# Locating the strain along [100] under uniaxial stress at which TaCd2N3 (C2/m) reached the desired volume per atom

In this section, the strain along [100] under uniaxial stress was sought at which the volume per atom of TaCd2N3 (C2/m) reached 12.443 Å³ to within 0.007 Å³. The runs were made with PBEsol in the unnamed code. Only the settings 0, +0.8, +1.6 and +2.4 % were open to calculation.

The first run, at +2.4 %, gave 12.505 Å³. So far the result had been too high. It is known that stretching a crystal usually gives it more volume. The search therefore moved to +1.6 %, and this gave 12.465 Å³. A straight line through the last two runs reached the target at about +1.16 %. The nearest available setting was +0.8 %, which gave 12.428 Å³. Although the target of 12.443 Å³ lay between the results of the adjacent settings +0.8 % and +1.6 %, neither result fell within the tolerance. +0.8 % came closest, giving 12.428 Å³. Interpolating linearly between the two results, the target would have been reached at about +1.12 %.

The following table gathers all the runs in the order in which they were made.

| strain (%) | volume per atom (Å³) |
|---|---|
| 2.4 | 12.505 |
| 1.6 | 12.465 |
| 0.8 | 12.428 |